# Selecting from films that contain arsenic by ionisation energy

Calculations with r2SCAN in GPAW were run on 11 films that contain arsenic, one at a time, to find one whose ionisation energy reached 5.39 eV within 0.05 eV. The table below records the band gap of the candidates, taken from earlier calculations.

```
candidate        crystal structure    film  band gap (eV)
AlGaSbAs(11-20)               P3m1   6.3 Å            0.7
GaAlAs2(11-20)                 R3m  12.2 Å            1.3
In3SbAsP(100)                 Imm2   8.7 Å            0.9
Ga2SbAs(11-20)                P3m1   6.2 Å            0.7
CdSn2As2(11-20)               R-3m   6.1 Å            0.2
In3As2P(100)                  Imm2   8.5 Å            1.3
Al6SbAs3P2(010)                 Cm   6.1 Å            1.2
AlIn2Sb2As(010)               Imm2  13.2 Å            0.8
KHgAs(11-20)              P6_3/mmc   9.0 Å            1.1
Al2GaAs3(010)                 Imm2  18.3 Å            1.3
AlAs(001)                     Pa-3  10.4 Å            1.7
```

For films that contain arsenic, earlier results showed band gap and ionisation energy rising together: where the band gap was larger, the ionisation energy was mostly higher as well. The candidates were chosen accordingly.

Run 1 was on AlAs(001). The ionisation energy came to 5.69 eV. Since the value was too high, the next candidate needed a smaller band gap. GaAlAs2(11-20), at 1.3 eV, was run and gave 5.42 eV. Its result lay within the tolerance, so this was the crystal looked for. The search ended after two runs.